Screening crystals that contain aluminium by shear modulus

The question is which of 9 crystals that contain aluminium has a shear modulus of 32.82 GPa, within 3.00 GPa. We calculate the shear modulus one candidate at a time with PET-OMat-S+D3(BJ) in UPET. For each candidate, the formation energy from earlier calculations is listed below.

```
candidate   structure  formation energy (eV/atom)
InAlN2           P3m1                      -0.680
InAlSb2          P3m1                      -0.026
AlInSbAs           Pm                      -0.127
Sc2AlInN4        R-3m                      -1.299
Al2GaIn2N5         Cm                      -0.713
Al3SbAs2         P3m1                      -0.259
AlIn4AsP4          Cm                      -0.246
K2AlInTe4       I-42m                      -0.743
AlIn4As5        I-4m2                      -0.205
```

The choice is guided by earlier results for crystals that contain aluminium, where a higher formation energy usually came with a lower shear modulus. For the first candidate, InAlSb2, the shear modulus is 20.34 GPa. Below target, so on to AlInSbAs, where the formation energy is lower (-0.127 eV/atom). It gives 25.65 GPa. Linear estimate from the last two results: a formation energy of about -0.263 eV/atom. Among the candidates left, Al3SbAs2 is closest (-0.259 eV/atom) and gives 35.04 GPa. That matches the target of 32.82 GPa, and the search ends with this crystal.